**Band gap as a selection criterion for crystals of space group I4/mcm**

This section describes a search among 13 crystals of space group I4/mcm for a band gap of 0.35 eV, with a tolerance of 0.06 eV. Calculations are performed with r2SCAN in GPAW, one candidate at a time.

Earlier calculations provide the volume per atom for each candidate. These values are collected below.

```
candidate  volume per atom (Å³)
LiInSe2                    23.9
Al2Pt                      16.1
Zr2Al                      21.0
RbInTe2                    37.2
InS                        25.4
LiInTe2                    29.9
NaInTe2                    31.6
In2Ag                      22.3
AlGaS2                     21.0
KInTe2                     34.9
CdPbTe2                    30.4
Mn2B                        8.6
NaGaTe2                    29.0
```

Candidates are selected using a trend found in earlier results for crystals of space group I4/mcm: those with a larger volume per atom mostly have a larger band gap.

The first candidate is Mn2B, for which a band gap of 0.00 eV is obtained.

The last result falls short of the target. A candidate with a larger volume per atom is therefore calculated: Zr2Al (21.0 Å³), which yields 0.00 eV.

This result is below the target, so a crystal with a larger volume per atom is taken next: InS, whose volume per atom is 25.4 Å³. It gives 0.39 eV.

The target is thereby met within the tolerance, and this crystal is taken as the one looked for.